### Search over pressure for a prescribed density in AlRu (CsCl type)

The aim is to find the pressure at which the density of AlRu (CsCl type) equals 8.343 g/cm³ to within 0.010 g/cm³. Calculations were performed with LDA in SIESTA. Calculations are available only at 0, 2, 4 and 6 GPa.

The initial calculation at 4 GPa yields 8.373 g/cm³. The result is too high. The side of the next step is fixed by the fact that pressure raises the density, and the run at 0 GPa gave 8.235 g/cm³. The target lies between the results at 0 GPa and 4 GPa, so the next run was made at 2 GPa, which gives 8.305 g/cm³. The results at the neighbouring settings 2 GPa and 4 GPa enclose the target of 8.343 g/cm³, and both miss it by more than the tolerance. The closest value, 8.373 g/cm³, belongs to 4 GPa. Linear interpolation places the target near 3.1 GPa.